Among 13 crystals of space group P3m1, a crystal with a density of 3.5 g/cm³, within 0.2 g/cm³, is sought. The candidates are calculated individually with PET-OMat-S in UPET 0.3.1.

For all candidates, the mean atomic mass is available in advance, as follows.

```
candidate     mean atomic mass (u)
TiMoGe                        72.1
Al6As5N                       45.9
Al2Ga3In3As8                  75.4
BaSiBH                        44.3
GaAlN2                        31.2
LuScO3                        53.6
GaBSb2                        81.0
Si2Ge5Sn                      67.3
NiAuPd2                      117.1
AlIn2As3                      80.2
Mg2ZnCdSe4                    67.8
Al4AsN3                       28.1
MgPb5Te3Se3                  140.0
```

Among crystals of space group P3m1, a higher mean atomic mass has in earlier results mostly gone together with a higher density. The search makes use of this tendency.

Calculation begins with Al2Ga3In3As8, which gives 4.8 g/cm³.

The result is too high, so a crystal with a lower mean atomic mass is taken next: LuScO3, with a mean atomic mass of 53.6 u. It gives 7.4 g/cm³.

For LuScO3, the result departs from the target despite the trend, which indicates that factors other than mean atomic mass play a part. The search goes on. Since the value exceeds the target, the next candidate has a lower mean atomic mass. This is GaAlN2 (31.2 u), which yields 4.6 g/cm³.

Since the value exceeds the target, the next candidate has a lower mean atomic mass. This is Al4AsN3 (28.1 u), which yields 3.5 g/cm³.

This candidate satisfies the target within the tolerance, which completes the search after four runs.